Matching a required transverse speed of sound within crystals that contain tin

This entry records a search among 9 crystals that contain tin for one with a transverse speed of sound of 2.533 km/s, within 0.090 km/s. Candidates are calculated one after another with r2SCAN, using the unnamed code.

The candidates and their mean nearest-neighbour distance, taken from earlier calculations, are shown below.

\begin{tabular}{lrr}
\hline
candidate & structure & mean nearest-neighbour distance (Å) \\
\hline
Ag2AuSn & P-6m2 & 2.910 \\
MgZnSn2O6 & R3 & 2.033 \\
Si2Ge4SnPb & Cm & 2.471 \\
Sn2AsP & P4/mmm & 2.828 \\
Si13Sn & R3 & 2.367 \\
Mg2SiSnO6 & R3 & 1.877 \\
Sn5C3 & P-43m & 2.331 \\
ZnCu2SnSe2S2 & Fmm2 & 2.352 \\
BaCaSn2O6 & P4/mmm & 2.191 \\
\hline
\end{tabular}

Candidates are picked using a trend seen in earlier results for crystals that contain tin, where a larger mean nearest-neighbour distance mostly goes with a lower transverse speed of sound.

The first calculation, for Ag2AuSn, gives a transverse speed of sound of 0.849 km/s. As the result is too low, the search moves to a smaller mean nearest-neighbour distance, choosing Si2Ge4SnPb (2.471 Å). This gives 2.777 km/s. Too high, so Sn2AsP is chosen next for its larger mean nearest-neighbour distance of 2.828 Å. Its result is 2.473 km/s. That matches the target of 2.533 km/s, and the search stops after three runs.